Calculations with PBE, performed in GPAW, are used to find the pressure at which TiVSi2 (Cmmm) has a lattice parameter b of 4.20 Å, allowing a deviation of 0.01 Å. Calculations are available only at the settings 0, 4, 8 and 12 GPa.

The first run, at 12 GPa, gives 4.11 Å. The value so far is too low. Since pressure usually shortens the lattice parameters, the next run used 4 GPa, which gave 4.21 Å. That result is within the tolerance, and the search is complete after two runs.